The task is to find one of 12 crystals of four elements whose onset of strong absorption is 5.056 eV, within 0.070 eV. The onset of strong absorption is obtained from calculations with PBEsol in GPAW 26.7.0, made for a single candidate at a time. The table below gives the band gap of every candidate, taken from earlier calculations.

| candidate | structure | band gap (eV) |
|---|---|---|
| MgBeGe2P4 | I-4 | 1.07 |
| SrCaTi2O6 | P4/mmm | 1.88 |
| AlAg2BS4 | I-4 | 2.00 |
| HfSnPb2O6 | P4/mmm | 2.38 |
| TaAlPb2O6 | P4/mmm | 1.39 |
| CdCu2SiTe4 | I-42m | 0.39 |
| AlGa2Ag3S6 | P31c | 0.96 |
| BaSrSb2O6 | Cm | 0.81 |
| ZrZnCu2Se4 | I-42m | 0.77 |
| CaAu2SiS4 | I222 | 0.88 |
| KNa3H4S4 | P1 | 2.99 |
| ZrSnPb2O6 | P4/mmm | 2.35 |

Earlier results for crystals of four elements show that those with a larger band gap mostly have a higher onset of strong absorption as well, and this guides the choice among the candidates. We begin with AlAg2BS4, for which the calculation gives 2.956 eV. As the last result is too low, we move to KNa3H4S4, whose band gap is larger at 2.99 eV, and obtain 5.045 eV. This meets the target 5.056 eV within the tolerance, and the search among the crystals concludes after two runs.